# The strain along [111] under uniaxial stress at which SrTiO3 (cubic perovskite) reaches the mean nearest-neighbour distance I was after

For SrTiO3 (cubic perovskite), I searched for the strain along [111] under uniaxial stress that sets its mean nearest-neighbour distance to 2.1059 Å, within 0.0010 Å, using rigid-ion Morse in LAMMPS. Only the following settings could be computed: -3, -1.5, 0, +1.5 and +3 %.

I began with 0 %, which gives 2.1238 Å. So far the value was too high. It is well established that stretching a crystal usually moves its atoms apart, so the next setting to try was -3 %, and it gave 2.1054 Å. This is within the tolerance, so the search is over. An interpolation between the runs suggests that exactly 2.1059 Å is reached near -2.92 %.